# Search among crystals of space group C2 for a specified volume per atom

Which of 9 crystals of space group C2 has a volume per atom of 23.6 Å³, within 0.6 Å³, was determined by calculating the volume per atom of the candidates one by one with PBE in CP2K.

The following table gives the known mean atomic mass for each candidate.

| candidate | mean atomic mass (u) |
|---|---|
| TiGe2O6 | 32.1 |
| Al8Cu3Ru | 42.3 |
| TeSe5 | 87.1 |
| Si5Ge6Pb | 65.3 |
| Au2SbAsO8 | 59.9 |
| Sn2TeS3 | 76.9 |
| Zr2SiGeO8 | 34.3 |
| SiO2 | 20.0 |
| Sn2CO6 | 38.4 |

Among crystals of space group C2, a higher mean atomic mass has been found in earlier results to go mostly with a larger volume per atom, and the selection was guided accordingly.

The search was started with TeSe5, giving 29.4 Å³. The result lay above the target. Accordingly, a candidate with a lower mean atomic mass was selected, namely Si5Ge6Pb (65.3 u), which gave 23.6 Å³. This crystal is therefore the one that was sought, and the search was ended.